The aim is to find the biaxial strain in the (0001) plane that brings the density of Cr4Mo4CN7 (P3m1) to 7.676 g/cm³ with a tolerance of 0.020 g/cm³. Calculations are carried out at the MACE-MPA-0 level in MACE. Runs are available exclusively at -2, -1, 0, +1 and +2 %, and no intermediate settings were examined.

The first calculation, at 0 %, gives 7.886 g/cm³.

The result to date is too high. It is established that stretching a crystal usually lowers its density, so the search continues with +1 %, for which a value of 7.780 g/cm³ is obtained.

A straight line through the last two runs reaches the target at approximately +2.0 %. The nearest available setting, +2 %, gives 7.679 g/cm³.

The target is reproduced within the tolerance, and the search terminates at this point.